## Mean nearest-neighbour distance of ScGaIn2N4 (P3m1) versus biaxial strain in the (0001) plane: search for a target value

The mean nearest-neighbour distance of ScGaIn2N4 (P3m1) should reach 2.0823 Å, within 0.0020 Å. The biaxial strain in the (0001) plane needed for this is found by PBE calculations in VASP 6.6.1. Only the settings -2.4, -1.2, 0, +1.2 and +2.4 % are accessible to the calculations.

The first run, at 0 %, gives 2.0760 Å.

The current value is too low, and stretching a crystal usually moves its atoms apart. The search therefore moves to +1.2 %, which yields 2.0837 Å.

The result is within tolerance, which ends the search after two runs.

Interpolation between the runs places exactly 2.0823 Å at about +0.98 %.